Tuning the minimum direct gap of SiGeN2O (P2_1) by biaxial strain in the (010) plane

This brief looks for the biaxial strain in the (010) plane at which SiGeN2O (P2_1) has a minimum direct gap of 4.02 eV, to within 0.02 eV. The calculations use LDA and are run with Quantum ESPRESSO. All geometries had been relaxed with PBEsol prior to the calculations reported here. For reference, the available settings are -1.5, -0.75, 0, +0.75 and +1.5 %, and no others.

A first run is made at +0.75 %. The result is 3.67 eV. Since the result is too low and the direction is not yet known, the next run is at +1.5 %. It yields 3.54 eV. The last two points define a straight line that meets the target at about −1.27 %. At −1.5 %, the closest available setting, the value is 4.01 eV. The result meets the target within the tolerance, which ends the search after three runs.